This search looked for a crystal among 12 crystals that contain tin whose elastic constant C11 was 210.6 GPa to within 10.0 GPa. Each candidate was calculated separately with PBEsol in the unnamed plane-wave code. Earlier calculations had already given volume per atom for every candidate. These values are listed below.

| candidate | volume per atom (Å³) |
|---|---|
| V6GeSn (Pm-3) | 13.9 |
| AgSn3 (P-6m2) | 23.8 |
| InAuSn2 (P4/mmm) | 23.3 |
| Ti2GeSnO6 (P4/mmm) | 11.6 |
| GeSn4Te5 (I4) | 30.2 |
| Si5SnC6 (P3m1) | 11.2 |
| Pt2Sn3 (P6_3/mmc) | 21.4 |
| SnSiO4 (P-3m1) | 21.9 |
| NiAu2Sn (P4/mmm) | 16.4 |
| MgSnO3 (R32) | 11.3 |
| Fe2IrSn (F-43m) | 14.1 |
| Zn3CdSiSnO8 (R3m) | 11.2 |

Earlier results for crystals that contain tin showed that those with a larger volume per atom mostly had a lower elastic constant C11. This guided the choice of candidates. InAuSn2 was calculated first and gave 74.5 GPa. The value was too low. The search moved to a smaller volume per atom with Fe2IrSn (14.1 Å³), which gave 213.0 GPa. This crystal met the tolerance, and the search ended with it. In total, two runs were made.